**Determination of the pressure yielding a specified density for ZrTiPb2O6 (Pmm2)**

For ZrTiPb2O6 (Pmm2), the pressure that brings the density to 8.50 g/cm³ within 0.05 g/cm³ was sought through calculations with PET-OMat-S in UPET. The settings available for the runs are limited to 0, 5, 10 and 15 GPa.

Initially, a value of 7.52 g/cm³ was obtained at 0 GPa. The result up to this point was too low. This, together with the fact that pressure raises the density, led to 5 GPa being calculated next, and 7.95 g/cm³ was obtained. A linear estimate from the last two runs places the target near 11.4 GPa. The run was made at 10 GPa, the closest setting available, and gave 8.24 g/cm³. By a linear estimate, the target is reached at about 14.5 GPa. The run at the nearest setting, 15 GPa, yielded 8.48 g/cm³. The target of 8.50 g/cm³ was thus met within the tolerance, and no further runs were made.